We sought the pressure at which Al3In2As3P2 (R3m) had a mean nearest-neighbour distance of 2.4185 Å, within 0.0040 Å, and answered the question with PBEsol+D3 in SIESTA. Calculations could be performed at 0, 2, 4 and 8 GPa, and at these settings alone.

The first run, at 0 GPa, gave 2.4594 Å. The value obtained so far was too high. Since pressure usually brings the atoms closer together, the next run used 4 GPa, which gave 2.4191 Å. With this value inside the tolerance, the search was complete after two runs.